The question is at which pressure the phonon-limited resistivity at 300 K of Ti (hcp) reaches 50.35 μΩ cm, within 0.20 μΩ cm. Calculations with PBEsol in the unnamed plane-wave code answer it. No settings other than 0, 1.5, 3 and 4.5 GPa were accessible to the calculations.

The search starts at 0 GPa, which gives 51.97 μΩ cm. The value from the first run, made at an extreme setting, exceeds the target. With the search thus confined to one side, 3 GPa follows and gives 49.26 μΩ cm. By a linear estimate from the last two runs, the target lies at about 1.8 GPa. The nearest setting, 1.5 GPa, yields 50.37 μΩ cm. This lies within the tolerance, and the search ends after three runs.